Which of the crystals that contain aluminium has the wanted formation energy

Among 11 crystals that contain aluminium, which one has a formation energy of -3.304 eV/atom, within 0.050 eV/atom? To answer this, we calculate the formation energy with PW91 in VASP 6.6.1, one candidate after another.

The table gives the mean atomic mass of each candidate. These values are known in advance.

| candidate | mean atomic mass (u) |
|---|---|
| Nb6AlIn (Pm-3) | 87.4 |
| TiAl6W (Cmmm) | 49.2 |
| ZrAlCu2 (Heusler) | 61.3 |
| Sc2Al2InN5 (C2/m) | 32.9 |
| AlGa2As2N (Imm2) | 55.0 |
| AlInAsP (Pmm2) | 61.9 |
| YScAl2N4 (C2) | 30.5 |
| AlGa3SbAs2P (Pm) | 67.3 |
| ScAlO3 (R-3c) | 24.0 |
| YAlGa2N4 (Pm) | 38.9 |
| AlMo (R-3m) | 61.5 |

Earlier results for crystals that contain aluminium show a pattern. Those with a higher mean atomic mass mostly have a higher formation energy. This guides the choice of candidates.

The first candidate is TiAl6W. Its formation energy comes out as -0.304 eV/atom. Too high. We move to a lower mean atomic mass and select YScAl2N4, with 30.5 u. There the value is -1.380 eV/atom. The value is too high. A lower mean atomic mass is called for, so ScAlO3 comes next (24.0 u). The result is -3.281 eV/atom. The result matches the target of -3.304 eV/atom. This crystal is the one sought.